Which of 10 crystals of three elements has a density of 7.36 g/cm³, within 0.20 g/cm³? To find out, I calculated the density of the candidates one at a time with r2SCAN in VASP.

For all candidates the mean atomic mass was already available, as follows:

| candidate | structure | mean atomic mass (u) |
|---|---|---|
| GeNi2O4 | spinel | 36.29 |
| Ni6SbSe2 | I4mm | 70.21 |
| Al2SiO5 | Cmcm | 20.26 |
| YNbO4 | P2/c | 40.97 |
| WMo2N3 | P-3m1 | 69.63 |
| Ge2Bi2Se5 | Cm | 106.45 |
| Nb5VN6 | P-6 | 49.96 |
| Li2HfF6 | P-31m | 34.04 |
| CuRuSi2 | P4/mmm | 55.20 |
| Si5GeN8 | Cc | 23.22 |

Earlier results for crystals of three elements show that those with a higher mean atomic mass mostly have a higher density. I used this to guide the choice of candidates.

The first candidate was GeNi2O4, for which the density came out as 6.06 g/cm³.

Since this falls short of the target, I turned to a crystal with a higher mean atomic mass, namely Nb5VN6 (49.96 u), and obtained 7.48 g/cm³.

This crystal is therefore the one sought, found after two runs.